Which biaxial strain in the (001) plane gives Al2SbAs (P-4m2) a maximum zone-centre phonon frequency without LO shift of 354.57 cm⁻¹, within 1.00 cm⁻¹? Runs with PET-OMat-S in UPET settle it. The search is limited to -2, -1, 0, +1 and +2 %, as runs at other settings are not possible.

The search starts at +2 %, with a result of 335.95 cm⁻¹. Starting at the extreme setting left a value that is too low. Every remaining setting lies on one side. The next run uses 0 % and gives 348.68 cm⁻¹.

A straight line through the last two runs reaches the target at about −0.9 %. The nearest available setting is −1 %, which gives 354.35 cm⁻¹. That result is close enough to 354.57 cm⁻¹. The search stops after three runs.